**Search among films with (001) faces for a target ionisation energy**

Candidates: 11 films with (001) faces. Wanted: an ionisation energy of 6.5 eV, allowing 0.2 eV. Each is calculated in turn with HSE06 in VASP 6.6.1. These calculations use geometries relaxed earlier with PBEsol. The candidates and their band gaps, known from earlier runs:

| candidate | crystal structure | film | band gap (eV) |
|---|---|---|---|
| Ag2Te(001) | P2_1/c | 3.8 Å | 0.48 |
| Ge2SnO6(001) | C2/c | 5.3 Å | 2.67 |
| CdS(001) | rock salt | 8.1 Å | 0.87 |
| GeSnO4(001) | P-42_1m | 6.1 Å | 3.02 |
| MgO(001) | rock salt | 12.6 Å | 4.98 |
| Ba5P4(001) | Pnma | 8.4 Å | 1.24 |
| ZrO2(001) | P4_2/mnm | 9.7 Å | 5.41 |
| Sc2SnO5(001) | – | 10 Å, O at the surface | 4.80 |
| CaO(001) | – | 14 Å, Ca at the surface | 3.97 |
| ZrGeO4(001) | I4_1/a | 5.3 Å | 5.39 |
| Rb2KI3(001) | – | 10 Å, Rb at the surface | 4.95 |

Earlier results for films with (001) faces show that those with a larger band gap mostly have a higher ionisation energy. Used this to choose the next candidate.

Started with ZrO2(001). Its ionisation energy comes out at 7.1 eV. That is above the target. Moved to a smaller band gap with Sc2SnO5(001), at 4.80 eV. Result: 6.5 eV. This crystal meets the target of 6.5 eV. Search ended after two runs.